Candidates are calculated one after another until one has a net spin moment per atom of 2.02 μB, within 0.06 μB. The pool holds 10 films that contain palladium. The method is PBE in SIESTA 5.4.2. The following table shows the density of states near the Fermi level for each candidate. The values come from earlier calculations.

<table>
<tr><th>candidate</th><th>crystal structure</th><th>film</th><th>DOS within 0.2 eV of the Fermi level (states/eV per atom)</th></tr>
<tr><td>CoPd(111)</td><td>–</td><td>8 Å, Pd at the surface</td><td>0.912</td></tr>
<tr><td>Co2Pd(10-10)</td><td>CdI2 type</td><td>6.8 Å</td><td>1.091</td></tr>
<tr><td>Ni4Pd(10-11)</td><td>R-3m</td><td>8.9 Å</td><td>1.658</td></tr>
<tr><td>Ni3Pd(100)</td><td>Pmmn</td><td>4.2 Å</td><td>1.908</td></tr>
<tr><td>CoNi3PdPt(100)</td><td>–</td><td>13 Å, Pd at the surface</td><td>1.394</td></tr>
<tr><td>CoNiPd(11-20)</td><td>P3m1</td><td>3.9 Å</td><td>1.447</td></tr>
<tr><td>FeCo2Pd(110)</td><td>P4mm</td><td>5.6 Å</td><td>0.995</td></tr>
<tr><td>MnCo2Pd(110)</td><td>P4mm</td><td>3.9 Å</td><td>1.173</td></tr>
<tr><td>Fe2CoPd(110)</td><td>P4/mmm</td><td>5.8 Å</td><td>0.719</td></tr>
<tr><td>Fe2PdPt(110)</td><td>P4/mmm</td><td>3.8 Å</td><td>1.033</td></tr>
</table>

Earlier results for films that contain palladium show a trend. Those with a higher density of states near the Fermi level mostly have a smaller net spin moment per atom. This guides the choice of candidate.

1. The search starts with Fe2PdPt(110). The result is 1.80 μB.
2. The target is higher. Hence CoPd(111) is tried, whose density of states near the Fermi level is lower at 0.912 states/eV per atom. Its value is 0.98 μB.
3. The step to CoPd(111) went the wrong way. The rule of thumb does not always hold. The density of states near the Fermi level is one factor among others. A result that is too low calls for a lower density of states near the Fermi level. The candidate Fe2CoPd(110) has 0.719 states/eV per atom. It yields 2.01 μB.

This result meets the target of 2.02 μB. The search ends with this crystal.